Task: find the pressure at which CaTe (rock salt) has a minimum direct gap of 3.61 eV, give or take 0.02 eV. Each run uses G0W0@PBE in VASP 6.6.1. Structural relaxation was done first, with PBEsol, not with the method used for the values here. The available settings are 0, 2, 4, 6 and 8 GPa. No others can be run.

To begin, we take 0 GPa. This yields 3.97 eV. Starting at an extreme setting gave a value that was too high. Only one direction is now open. The next run uses 4 GPa and returns 3.74 eV.

On a straight line through the last two results, the target lies at about 6.3 GPa. At 6 GPa, the nearest available setting, we get 3.62 eV. That lies within the tolerance. The search is complete after three runs.